**Strain along [010] under uniaxial stress as a control parameter for the density of TiSi2 (Fddd)**

This section determines which strain along [010] under uniaxial stress brings the density of TiSi2 (Fddd) to 4.15 g/cm³ within 0.01 g/cm³, using PBEsol in the unnamed code. Calculations are available only at -1.5, -0.75, 0, +0.75 and +1.5 %.

At 0 %, the starting point, the value is 4.18 g/cm³.

It is known that stretching a crystal usually lowers its density. Given a result that is too high, the search continued with +0.75 %, which gave 4.15 g/cm³. The value falls within the tolerance, which ends the search after two runs.